Finding a crystal with a set net spin moment per atom among crystals that contain manganese

The task is to pick out, from 10 crystals that contain manganese, a crystal whose net spin moment per atom is 0.682 μB within 0.060 μB. Candidates are run one after another with r2SCAN+rVV10 in VASP. These calculations use geometries relaxed earlier with PBEsol. Previously calculated density of states near the Fermi level per candidate:

```json
[
  {"candidate": "MnNi3", "structure": "Cu3Au type", "DOS within 0.2 eV of the Fermi level (states/eV per atom)": 0.5},
  {"candidate": "Mn2AsCl", "structure": "P3m1", "DOS within 0.2 eV of the Fermi level (states/eV per atom)": 0.6},
  {"candidate": "Ba2MnFeO6", "structure": "P4/mmm", "DOS within 0.2 eV of the Fermi level (states/eV per atom)": 0.2},
  {"candidate": "MnFeNi", "structure": "I4mm", "DOS within 0.2 eV of the Fermi level (states/eV per atom)": 0.7},
  {"candidate": "CaMnSi", "structure": "P4/nmm", "DOS within 0.2 eV of the Fermi level (states/eV per atom)": 0.6},
  {"candidate": "SrMnCO2", "structure": "P4/mmm", "DOS within 0.2 eV of the Fermi level (states/eV per atom)": 0.2},
  {"candidate": "Mn4AlPd2Bi", "structure": "Cm", "DOS within 0.2 eV of the Fermi level (states/eV per atom)": 0.6},
  {"candidate": "NbMn2FeO6", "structure": "R3", "DOS within 0.2 eV of the Fermi level (states/eV per atom)": 0.3},
  {"candidate": "MnAgPtPb", "structure": "F-43m", "DOS within 0.2 eV of the Fermi level (states/eV per atom)": 0.3},
  {"candidate": "MnAgPtGe", "structure": "F-43m", "DOS within 0.2 eV of the Fermi level (states/eV per atom)": 0.3}
]
```

Within crystals that contain manganese, earlier results suggest that a higher density of states near the Fermi level mostly means a larger net spin moment per atom. Candidates picked with that in mind. Began with MnFeNi and got 2.143 μB. That is above the target. Moved to a lower density of states near the Fermi level with MnAgPtPb, at 0.3 states/eV per atom. Result: 1.121 μB. Result above target. Next candidate Ba2MnFeO6, whose density of states near the Fermi level of 0.2 states/eV per atom is lower. It gives 0.708 μB. This is the crystal sought (target 0.682 μB). Search stopped after three runs.